Search among 12 cadmium-doped crystals for a change in volume per atom of 1.49 % within 0.10 %, calculating one candidate at a time with r2SCAN in VASP 6.6.1.

Each candidate already has a calculated distance to the site's neighbours, listed below.

| candidate | crystal structure | defect | mean distance to neighbours (Å) |
|---|---|---|---|
| MgHfB4 | Pmmm | Cd-doped, cell of 24 atoms | 2.57 |
| ZnSiAs2 | I-42d | Cd-doped, cell of 32 atoms | 2.58 |
| MgHg3Te4 | I-42m | Cd-doped, cell of 32 atoms | 2.84 |
| Ti3In | P6_3/mmc | Cd-doped, cell of 24 atoms | 2.95 |
| Ca3PbO | Pm-3m | Cd-doped, cell of 40 atoms | 3.43 |
| ReSi | P2_13 | Cd-doped, cell of 32 atoms | 2.80 |
| Ga4Sb3P | P-43m | Cd-doped, cell of 32 atoms | 2.71 |
| LaMg2 | cubic Laves | Cd-doped, cell of 24 atoms | 3.07 |
| MgAlB4 | Immm | Cd-doped, cell of 24 atoms | 2.53 |
| SrAgAs | P6_3/mmc | Cd-doped, cell of 24 atoms | 2.66 |
| InI | Cmcm | Cd-doped, cell of 28 atoms | 3.30 |
| LiAuSn2 | P-3m1 | Cd-doped, cell of 36 atoms | 2.99 |

For cadmium-doped crystals, earlier results link a larger distance to the site's neighbours mostly to a smaller change in volume per atom, which guides the next choice.

Start with Cd-doped LiAuSn2. Its change in volume per atom is 0.96 %. That is too low, so the next candidate has a smaller distance to the site's neighbours: Cd-doped Ti3In, with 2.95 Å. It gives -0.14 %. Cd-doped Ti3In moved away from the target, against the rule of thumb, so distance to the site's neighbours is not all that counts. The search continues. Next, Cd-doped Ga4Sb3P was chosen for its smaller distance to the site's neighbours of 2.71 Å, since the previous value was too low. It yields 1.00 %. The last two results, joined by a straight line, reach the target at a distance to the site's neighbours of approximately 2.61 Å. The next candidate is therefore Cd-doped ZnSiAs2 (2.58 Å), giving 1.47 %. It is within tolerance, so this is the crystal sought.